Finding the biaxial strain in the (001) plane that gives Fe2Co3Ni3 (P-4m2) a target volume per atom

This page tracks a search for the biaxial strain in the (001) plane that brings the volume per atom of Fe2Co3Ni3 (P-4m2) to 10.432 Å³ within 0.010 Å³, with each run done in Quantum ESPRESSO at the PBEsol level. Only the settings -2.4, -1.6, -0.8 and 0 % are available for runs, so the search is limited to these.

The search begins at 0 %, where the value is 10.567 Å³. Our current value is too high. Physics points the way here: stretching a crystal usually gives it more volume. Following that, we moved to -0.8 % and obtained 10.506 Å³.

From a straight line through the previous two points, the target should lie at roughly -1.77 %. Running at the nearest setting, -1.6 %, gives 10.433 Å³. That is close enough to the target of 10.432 Å³, and no further runs are needed.